## Among crystals of space group P4/mmm, a crystal with the right mean nearest-neighbour distance

Which of 10 crystals of space group P4/mmm has a mean nearest-neighbour distance of 2.05 Å, within 0.03 Å? To find out, the mean nearest-neighbour distance is calculated with LDA in VASP, one candidate at a time.

What is known beforehand is the mean atomic mass of each crystal, listed in the table below.

| candidate | mean atomic mass (u) |
|---|---|
| VMoC2 | 42.7 |
| TlAg | 156.1 |
| SrCoSO2 | 42.1 |
| TiTaIr2 | 153.3 |
| NiCu3 | 62.3 |
| TiCrN2 | 32.0 |
| Rb2CaCdCl6 | 53.6 |
| Al4CoNi | 37.6 |
| Ba2ZrSnO6 | 58.1 |
| PdPt | 150.8 |

Among crystals of space group P4/mmm, the mean atomic mass and the mean nearest-neighbour distance tend to rise together in earlier results, so a higher mean atomic mass points to a larger mean nearest-neighbour distance. This helps decide where to look.

1. First in line is TlAg, with a calculated mean nearest-neighbour distance of 3.02 Å.
2. Since the value is above the target, the search moves to a crystal with a lower mean atomic mass, namely TiCrN2 (32.0 u), which gives 2.05 Å.

This is within the tolerance of the target value, so this crystal is the answer.